The task is to find, among 16 crystals with the Heusler structure, a crystal with a volume per atom of 15.003 Å³ to within 0.200 Å³. Each candidate is calculated in turn with PBEsol in the unnamed code.

Each candidate's mean atomic mass, already known, appears in the table below.

```
candidate  mean atomic mass (u)
LuMnRh2                   108.9
AlFeCo2                    50.2
MnCo2Sn                    72.9
TiTaNb2                   103.7
Ti2VPt                     85.4
Al2CoCu                    44.1
LiSc2Co                    38.9
Al2CoAu                    77.5
Ti2NiMo                    62.6
FeCo2Ge                    61.6
LiCo2Si                    38.2
MnRu2Ge                    82.4
MnRh2Sn                    94.9
Al2CoAg                    55.2
TaRu2W                    141.7
Al2RhRu                    64.5
```

Since earlier results for crystals with the Heusler structure show a higher mean atomic mass mostly accompanying a larger volume per atom, the search among them relied on this tendency. The search starts with AlFeCo2, for which the volume per atom is 11.135 Å³. The value falls short of the target, so the next candidate has a higher mean atomic mass. This is TiTaNb2, with 103.7 u, and it gives 17.239 Å³. A linear estimate from the last two results places the target near a mean atomic mass of 84.1 u, so we take Ti2VPt, the closest remaining candidate at 85.4 u, which yields 14.637 Å³. Since the result lies below the target, we turn to a crystal with a higher mean atomic mass, namely MnRh2Sn (94.9 u), which yields 14.929 Å³. Since this result lies within the tolerance, the crystal is the one sought, and no further candidates were needed.